### Search over share of Cl replaced by Br for the wanted lattice parameter b of NbCl4 (C2/m)

The question for NbCl4 (C2/m) is at which share of Cl replaced by Br its lattice parameter b reaches 6.964 Å, within 0.020 Å. We are answering it with PBE+D3(BJ) calculations in the unnamed code. Runs are only possible at 0, 37.5, 62.5, 87.5 and 100 %.

At 37.5 %, the starting point, the result is 6.879 Å.

Since the value is too low and one run can't show the direction, we checked 62.5 % as well, which gives 6.955 Å.

This is close enough to the target of 6.964 Å, and we stop after two runs.